From 10 crystals of space group P-6m2, find one with an effective electron mass of 0.206 mₑ, to within 0.030 mₑ. Candidates are calculated singly with PBEsol in VASP.

Known minimum direct gaps of the candidates, from earlier calculations, are listed below.

| candidate | minimum direct gap (eV) |
|---|---|
| RbSr2AsBr2 | 0.50 |
| Cs6CuAgO2 | 1.53 |
| KZnSb | 0.62 |
| KZnAs | 0.41 |
| GaTlBi2O6 | 1.92 |
| BaSrPt2O6 | 1.91 |
| SrHf2PbO6 | 2.58 |
| KZnP | 0.93 |
| Sc2AlGaO6 | 3.35 |
| GaAlN2 | 1.87 |

Earlier results for crystals of space group P-6m2 show that those with a larger minimum direct gap mostly have a larger effective electron mass. This guides the choice of the next candidate.

Starting with SrHf2PbO6, the result is 0.488 mₑ. Too high. Next is GaTlBi2O6, chosen for its smaller minimum direct gap of 1.92 eV, and it gives 3.287 mₑ. With GaTlBi2O6, the result moved away from the target, which the rule of thumb did not predict. Minimum direct gap is not everything, and the search continues. To bring the value down, RbSr2AsBr2 is taken next, since its minimum direct gap is smaller (0.50 eV). The result is 0.204 mₑ. That matches the target of 0.206 mₑ, and the search stops after three runs.